At which biaxial strain in the (110) plane does the mean nearest-neighbour distance of AlAs (zinc blende) come to 2.4243 Å? We accept results within 0.0009 Å. The calculations use GFN1-xTB in tblite. Only the following settings are possible for the runs: -0.75, 0, +0.75 and +1.5 %.

At 0 %, the first run gives 2.4159 Å. It is known that stretching a crystal usually moves its atoms apart. The current value is too low, so the next setting was +0.75 %. This run gave 2.4196 Å. The last two runs give a linear estimate of about +1.70 %. The nearest available setting is +1.5 %. It gives 2.4238 Å. This result is within the tolerance. The search took three runs in total.